Mg5ZnO6 (Cmmm): matching a target minimum direct gap by varying the biaxial strain in the (001) plane

We searched for the biaxial strain in the (001) plane that gave Mg5ZnO6 (Cmmm) a minimum direct gap of 3.903 eV, within 0.010 eV. The calculations used PBEsol in VASP. Runs were possible only at -1, -0.5, 0, +0.5 and +1 %.

The search began at 0 %, which gave 3.804 eV.

The value lay below the target. One run could not tell us which way to move. At −0.5 %, we got 3.855 eV.

A straight line through the last two runs reached the target at about −0.97 %. The nearest available setting was −1 %. It gave 3.906 eV.

This lay within the tolerance of the target, so we stopped.